Screening crystals of space group P1 that contain oxygen for a target bulk modulus

Which of 11 crystals of space group P1 that contain oxygen has a bulk modulus of 105.50 GPa, within 5.00 GPa? The bulk modulus is calculated with PBE in the unnamed plane-wave code, one candidate at a time. The table below lists the formation energy of every candidate, taken from earlier calculations.

```
candidate	formation energy (eV/atom)
TiSi2GeN4O2	-1.3505
Y2TaNbO8	-3.1244
SiGeSnO6	-1.8838
In4AsPO10	-1.5945
Li2CuWMoO8	-1.8903
NbVZnCdO7	-2.0775
SiGe2SnO8	-1.8071
Ca2Al7GaO14	-2.9125
ScInSiGeO7	-2.3631
ZrHf3O8	-3.4505
CaAlGa3O7	-2.3123
```

Among crystals of space group P1 that contain oxygen, a higher formation energy mostly goes with a lower bulk modulus, according to earlier results. We use this to choose the next candidate.

The first candidate is SiGe2SnO8, with a bulk modulus of 15.97 GPa. Too low. A lower formation energy should help, so the next candidate is Ca2Al7GaO14, with a formation energy of -2.9125 eV/atom. It gives 110.33 GPa. No further crystals need to be checked, since this one is within the tolerance of the target.